Runs with SCAN in GPAW 26.7.0 were carried out on LiF (rock salt) to find the biaxial strain in the (111) plane that gives a volume per atom of 7.98 Å³, within 0.01 Å³. The runs are limited to -0.5, 0, +0.5 and +1 %, and no other settings can be calculated.

A first run was made at 0 %, giving 8.04 Å³.

It is known that stretching a crystal usually gives it more volume. As the current value is too high, -0.5 % is chosen for the next run, and a value of 7.98 Å³ is obtained.

The result lies within the tolerance of the target, and no further runs are made. In total, two runs were required.